Our goal is a crystal with a minimum direct gap of 3.1 eV, allowing 0.1 eV either way. There are 10 crystals that contain niobium to choose from, and each calculation, done with r2SCAN in VASP, covers one of them. Keep in mind that the geometries come from an earlier relaxation with LDA.

To guide the choice, we use the mean atomic mass, which is known for all candidates:

| candidate | mean atomic mass (u) |
|---|---|
| LuNbO4 (P-4m2) | 55.3 |
| Nb3Al3N8 (P-6) | 33.7 |
| Sr2NbBiO6 (Amm2) | 57.3 |
| TaNbO5 (Pm) | 50.6 |
| K2Li8TaNbO10 (P1) | 25.8 |
| LiNbO3 (R-3c) | 29.6 |
| ScNbO4 (P-4m2) | 33.6 |
| TaNbN2 (Imm2) | 75.5 |
| LaNbO4 (P-4m2) | 49.3 |
| Sr2LaNbO6 (Amm2) | 50.3 |

This trend holds for crystals that contain niobium in earlier results: a higher mean atomic mass mostly comes with a smaller minimum direct gap. It helps us decide which candidate to try. We start with LuNbO4, which gives 2.6 eV. Being below the target, the result points to a lower mean atomic mass. For LaNbO4 (mean atomic mass 49.3 u), the calculation gave 2.3 eV. The value for LaNbO4 went the wrong way. This shows that the mean atomic mass is only a rough guide. Since the result is too low, Nb3Al3N8 comes next. Its mean atomic mass of 33.7 u is lower. The calculation gives 1.7 eV. So Nb3Al3N8 did not behave as the rule of thumb predicts. The mean atomic mass does not tell the whole story, but we continue the search. Since the result is too low, K2Li8TaNbO10 comes next. Its mean atomic mass of 25.8 u is lower. The calculation gives 4.6 eV. The last two results define a straight line that meets the target at a mean atomic mass of around 29.9 u. The nearest remaining crystal is LiNbO3 (29.6 u), which gives 3.0 eV. This crystal meets the target, and we have found it after five runs.